Matching a wanted minimum direct gap among crystals of three elements

This search runs through 10 crystals of three elements, one PBE0@PBE calculation in GPAW at a time, until a minimum direct gap of 3.2 eV, within 0.1 eV, turns up. Before these calculations, PBEsol relaxes the crystal structures. The following table gives the known mean atomic mass of each candidate.

<table>
<tr><th>candidate</th><th>mean atomic mass (u)</th></tr>
<tr><td>Rb2GeSe3 (C2/m)</td><td>80.08</td></tr>
<tr><td>TaAgO3 (R-3c)</td><td>67.36</td></tr>
<tr><td>Cs2BrCl (P4/mmm)</td><td>95.29</td></tr>
<tr><td>IClO (R-3)</td><td>59.45</td></tr>
<tr><td>ZrHf3Se8 (Pmm2)</td><td>104.87</td></tr>
<tr><td>Cs3NbO8 (I-42m)</td><td>51.64</td></tr>
<tr><td>NaHSe (Pbcm)</td><td>34.32</td></tr>
<tr><td>NaLiO (P4/nmm)</td><td>15.31</td></tr>
<tr><td>YTlTe2 (R-3m)</td><td>137.12</td></tr>
<tr><td>Al3Ga5N8 (Cm)</td><td>33.85</td></tr>
</table>

In earlier results for crystals of three elements, candidates whose mean atomic mass is higher mostly have a minimum direct gap that is smaller. This guides which one the search tries.

1. The search starts with NaHSe. Its minimum direct gap is 4.0 eV.
2. To bring the value down, we try Cs3NbO8, with a mean atomic mass of 51.64 u, which is higher. It returns 6.1 eV.
3. Here the rule of thumb fails: Cs3NbO8 lands further from the target, and the mean atomic mass proves only a rough guide. The search continues. To bring the value down, we try ZrHf3Se8, with a mean atomic mass of 104.87 u, which is higher. It returns 1.8 eV.
4. A straight line through the last two results puts the target at a mean atomic mass of about 87.54 u. Of the remaining candidates, Rb2GeSe3 comes nearest with 80.08 u, and it gives 3.2 eV.

With that, the search finds its crystal and ends.